PBEsol calculations in VASP 6.6.1, one candidate at a time, are used to find which of 9 crystals that contain thallium reaches a linear thermal expansion coefficient at 300 K of 36 ×10⁻⁶/K within 1 ×10⁻⁶/K.

Earlier calculations give the shear modulus of each candidate:

| candidate | shear modulus (GPa) |
|---|---|
| RbTlO2 (R-3m) | 30 |
| TlI (rock salt) | 7 |
| TlNi2S2 (I4/mmm) | 20 |
| NaTlO2 (R-3m) | 42 |
| YTlSe2 (R-3m) | 26 |
| Li2MgTl (Heusler) | 20 |
| GaTlAsP (R3m) | 32 |
| InTlS2 (R-3m) | 25 |
| LiTlSe2 (I-42d) | 11 |

Earlier results show that crystals that contain thallium with a higher shear modulus mostly have a smaller linear thermal expansion coefficient at 300 K. The selection follows this trend.

The calculation begins with InTlS2 and yields 18 ×10⁻⁶/K.

To raise the result, the next candidate has a lower shear modulus: TlI at 7 GPa, yielding 35 ×10⁻⁶/K.

This crystal meets the target of 36 ×10⁻⁶/K, ending the search after two runs.